The task is to find the biaxial strain in the (001) plane that brings the volume per atom of CrCuF4 (Cmmm) to 12.68 Å³. A deviation of up to 0.03 Å³ is accepted. We use CHGNet 0.3.0 in the chgnet package. Only the settings -2.4, -1.2, 0, +1.2 and +2.4 % are available for runs.

The search begins at −1.2 %, with a result of 12.52 Å³. A value that is too low calls for a change of setting. Since stretching a crystal usually gives it more volume, the change went toward 0 %. This gave 12.68 Å³. The value falls within the tolerance. The search took two runs in all.